Goal for KFeTe2 (C2/c): find the biaxial strain in the (010) plane at which its maximum atomic spin moment reaches 2.96 μB, within 0.01 μB. We calculate this with PBE in the unnamed code. The available settings are limited to -1.5, 0, +1.5 and +3 %, and the answer must be sought among these.

We started at 0 % and got 2.89 μB.

That is too low, and one run doesn't show which way to go, so we tried +1.5 % next. It gives 2.93 μB.

From a straight line through the two latest results, the target should be near +2.6 %. At +3 %, the closest option, the result is 2.96 μB.

This falls within the tolerance of the target, and the search ends after three runs.